## Picking one of the crystals of three elements by its volume per atom

Our task is to find a crystal. It should have a volume per atom of 13.090 Å³, within 0.600 Å³. The candidates are 11 crystals of three elements, and we calculate them one by one with PBE in VASP 6.6.1.

The mean atomic mass does not need to be calculated. The table below gives it for every candidate.

```
candidate   structure  mean atomic mass (u)
TiNbFe4          P3m1                    61
YGa3N4             Pm                    44
TiMoN             R3m                    53
AlIn2Sb3        P-3m1                   104
SiGe2Sn          P3m1                    73
Ba3Ni4Si16     I4/mmm                    48
CuPSe2            R3m                    63
Sr2AlFe2           C2                    63
TiV2Co9           R3m                    57
Ba4Sb2O        I4/mmm                   116
AgRh2Ru          P3m1                   104
```

For crystals of three elements, a higher mean atomic mass mostly goes with a larger volume per atom. Earlier results show this. It helps us pick the next candidate. Our first choice is AgRh2Ru. For it we obtain 14.873 Å³. The result is above what we want. We turn to SiGe2Sn, which has a lower mean atomic mass of 73 u. Its calculation gives 25.826 Å³. This step did not help. The result for SiGe2Sn went the wrong way. The mean atomic mass is only a rough guide. So we keep searching. Since the value is too high, we turn to YGa3N4, with a lower mean atomic mass of 44 u. The result is 13.307 Å³. This crystal fits. The search is over.